Calculations with PBE+D3(BJ) in VASP 6.6.1 are used to establish the pressure that gives TaReSe4 (P-6m2) a density of 9.58 g/cm³, to within 0.01 g/cm³. Calculations are available only at the settings 0, 0.5, 1 and 1.5 GPa.

The search is begun at 0 GPa, where 9.29 g/cm³ is found. Because pressure raises the density, a value that is too low indicates on which side the search should continue. Accordingly, 1 GPa is tried next, and 9.48 g/cm³ is obtained. A straight line through the last two runs reaches the target at about 1.53 GPa. The nearest available setting, 1.5 GPa, gives 9.58 g/cm³. The result agrees with the target, 9.58 g/cm³, to within the tolerance. The search is therefore stopped.